Target: an in-plane stress of 5.369 GPa for Sc3Al2GaN6 (Amm2), within 0.700 GPa. Variable: biaxial strain in the (100) plane. Method: PET-OMat-S+D3(BJ) in UPET 0.3.1. The calculations can be done at -2.4, -1.2, +1.2 and +2.4 % and at no other setting.

First run: +1.2 %, giving 4.118 GPa. Because more stretching needs more tensile stress and the current value is too low, the next setting to try is +2.4 %. This yields 7.589 GPa. No setting meets the tolerance. +1.2 % and +2.4 % are neighbouring settings. The target 5.369 GPa lies between their results, but neither result is close enough. The closer one is +1.2 %, with 4.118 GPa. A straight line between the two results reaches the target at about +1.6 %.